# MoS2 (single layer): finding the biaxial strain in its plane that gives the wanted minimum direct gap

Goal for MoS2 (single layer): find the biaxial strain in its plane that gives a minimum direct gap of 1.518 eV, to within 0.020 eV. Runs are done in Quantum ESPRESSO at the PBE level. Calculations are limited to 0, +1.5, +3 and +4.5 %.

Beginning with 0 %, the value comes out at 1.682 eV. Too high on the first run, which already used an extreme setting. The remaining choices all lie on one side. Trying +3 %: 1.383 eV. The last two runs, joined by a straight line, put the target near +1.6 %. Next is +1.5 %, the nearest available, with 1.523 eV. That is within the tolerance of the target, so the search stops here.